Among 10 crystals that contain yttrium, we look for one with a basal-plane Drude plasma energy of 5.436 eV within 0.080 eV, calculating the basal-plane Drude plasma energy with r2SCAN in the unnamed code for one candidate at a time. The table below collects the volume per atom of every candidate from earlier calculations.

```
candidate         volume per atom (Å³)
YC2 (I4/mmm)                     13.93
Y3Sb2S (P-3m1)                   26.85
Lu2Y2O (P4/mmm)                  23.44
Li2YB2C (I4/mmm)                 12.90
YRh2Si2 (I4/mmm)                 16.25
Y3Zn2Cu (P4/mmm)                 22.01
YB2 (I4/mmm)                     15.83
Y3Mg2Zn (P-3m1)                  25.88
YAuSn (P6_3mc)                   23.54
Y3Zn2Pd (P4/mmm)                 22.16
```

The choice follows a trend from earlier results for crystals that contain yttrium: where the volume per atom is larger, the basal-plane Drude plasma energy is mostly lower. The search starts at Lu2Y2O, whose basal-plane Drude plasma energy is 3.448 eV. Since the result is too low, the next candidate has a smaller volume per atom. We choose YC2 (13.93 Å³) and obtain 6.431 eV. A straight line through the last two results puts the target at a volume per atom of about 17.10 Å³. Of the remaining candidates, YRh2Si2 comes closest, with 16.25 Å³, and gives 3.659 eV. A linear estimate from the last two results places the target near a volume per atom of 14.76 Å³. The nearest remaining candidate is YB2 (I4/mmm) (15.83 Å³), which yields 4.518 eV. None of the untried candidates has a volume per atom between 13.93 Å³ and 15.83 Å³, the range in which the results so far and the search rule place the wanted crystal. The search therefore ends after four runs without finding it. The closest value belongs to YB2 (I4/mmm), at 4.518 eV.